The question was at which biaxial strain in the (0001) plane the volume per atom of CuCl (wurtzite) came to 20.169 Å³, within 0.030 Å³. This was answered by PBE calculations in VASP. Settings available for the runs: -1, 0, +1 and +2 %. Nothing in between could be run.

First run at 0 %: 19.974 Å³.

So far the result was too low. It is known that stretching a crystal usually gives it more volume. On that basis +1 % was chosen next. It gave 20.175 Å³. That met the target within the tolerance. The search was closed after two runs.